The biaxial strain in the (001) plane is varied until the volume per atom of W4Mo3 (Fmm2), calculated with EAM in LAMMPS, lies within 0.020 Å³ of 15.754 Å³. Calculations are available only at -1.5, -1, -0.5 and 0 %.

The first run, at 0 %, gives 15.809 Å³. So far the result is too high, and stretching a crystal usually gives it more volume. The search therefore continues with −0.5 %, giving 15.715 Å³. The search ends without a match. Settings −0.5 % and 0 % are neighbours whose results enclose 15.754 Å³, yet both miss the tolerance. The best available is −0.5 % (15.715 Å³), and interpolating between the two gives about −0.29 %.